Matching a wanted transverse speed of sound within crystals that contain zirconium

We look for a crystal with a transverse speed of sound of 3.77 km/s, give or take 0.10 km/s, among 11 crystals that contain zirconium. Each candidate is calculated in turn with PET-OMAD-S in UPET 0.3.1. From earlier calculations, the volume per atom of each candidate is already known. The values are listed below.

| candidate | structure | volume per atom (Å³) |
|---|---|---|
| ZrHfV2Re2 | Imm2 | 16.4 |
| Zr2Nb2CN3 | P4mm | 11.3 |
| ZrVSi2 | Pmmm | 15.0 |
| ZrSn3O8 | R-3 | 11.3 |
| ZrTiVN3 | I4mm | 10.0 |
| Zr3Hf2C2N3 | Immm | 12.0 |
| ZrTi3Si2Ge2 | Pm | 15.8 |
| ZrCd3 | I4/mmm | 20.4 |
| BaZrSe3 | Pnma | 26.6 |
| ZrHfNb2N4 | P-6m2 | 11.0 |
| Zr2TiOs3 | P-3m1 | 16.3 |

In crystals that contain zirconium, as earlier results show, the transverse speed of sound mostly decreases as the volume per atom becomes larger. This served as our guide in the search.

We start with Zr2TiOs3, which gives 2.66 km/s. Too low, so we move to a smaller volume per atom. The candidate ZrHfNb2N4 has 11.0 Å³ and gives 3.77 km/s. This is within the tolerance of the target value, so this crystal is the one we wanted and no further candidates need to be checked.